Locating the biaxial strain in the (110) plane at which SiGe7 (P-43m) attains a target mean nearest-neighbour distance

The target is a mean nearest-neighbour distance of 2.4293 Å ± 0.0020 Å for SiGe7 (P-43m). The biaxial strain in the (110) plane is varied and each setting is evaluated with Tersoff in LAMMPS 22 Jul 2025. Calculations are available only at the following settings: -2, -1, 0, +1 and +2 %.

An initial run at -1 % gives 2.4095 Å. The result so far is too low. Given that stretching a crystal usually moves its atoms apart, 0 % is chosen next and yields 2.4246 Å.

Since the previous step was too small, the next setting is +1 %, with 2.4342 Å. No available setting reproduces 2.4293 Å within the tolerance. The results for 0 % and +1 %, which are neighbours, lie on either side of it. Of the two, 0 % is closer, at 2.4246 Å. A linear estimate between them gives about +0.5 %.